For La2Ti2O7 (Cmc2_1), the aim is to find the biaxial strain in the (010) plane at which the density comes to 5.86 g/cm³ within 0.01 g/cm³. Calculations with SevenNet-l3i5+D3(BJ), carried out in SevenNet, settle the matter. At our disposal are runs at the settings -1.5, -1, -0.5 and 0 % and at no others, and it is within this set that the answer has to be found.

The search opens with a run at 0 %, which gives 5.79 g/cm³. It is known that stretching a crystal usually lowers its density. With the current value too low, this fixes the side on which the search must continue, and the run with −1 % returned 5.86 g/cm³. That is close enough to 5.86 g/cm³, so no further run is needed.